The aim here is to find the pressure at which the density of SmO (rock salt) reaches 9.24 g/cm³, within 0.04 g/cm³. Calculations with SevenNet-l3i5 in SevenNet provide the answer. Runs are available at 0, 3, 6 and 12 GPa and at no other settings.

A first calculation at 0 GPa yields 9.03 g/cm³.

It is known that pressure raises the density. Since the value found so far is too low, the search shifts accordingly to 3 GPa, where the result is 9.23 g/cm³.

That is within the tolerance, so the search ends there, after two runs.